Goal: find among 10 crystals of three elements one with a density of 11.598 g/cm³ within 0.300 g/cm³. Candidates are calculated one after another using MACE-MPA-0 in MACE.

Already available for all candidates: the mean atomic mass.

<table>
<tr><th>candidate</th><th>mean atomic mass (u)</th></tr>
<tr><td>Al2CuO4 (spinel)</td><td>25.93</td></tr>
<tr><td>Ni4Bi3Sb (P-3m1)</td><td>122.93</td></tr>
<tr><td>MgZn2Se3 (P-3m1)</td><td>65.33</td></tr>
<tr><td>HfSnS4 (P-4m2)</td><td>70.91</td></tr>
<tr><td>NaZnP (P4/nmm)</td><td>39.78</td></tr>
<tr><td>BeAl2Ni3 (Cmmm)</td><td>39.84</td></tr>
<tr><td>HfSn3O8 (P3m1)</td><td>55.22</td></tr>
<tr><td>Ta2CS (Amm2)</td><td>101.49</td></tr>
<tr><td>Fe2Ni3Pt3 (Cmmm)</td><td>109.13</td></tr>
<tr><td>TaMoO4 (P2_1/c)</td><td>56.82</td></tr>
</table>

For crystals of three elements, earlier results link mean atomic mass and density. A higher mean atomic mass mostly means a higher density. The next candidate is chosen on that basis.

The search starts with Al2CuO4, which gives 4.420 g/cm³. Too low. So the next pick has a higher mean atomic mass. Ta2CS, with 101.49 u, gives 11.784 g/cm³. This is the crystal the search was for. The search ends.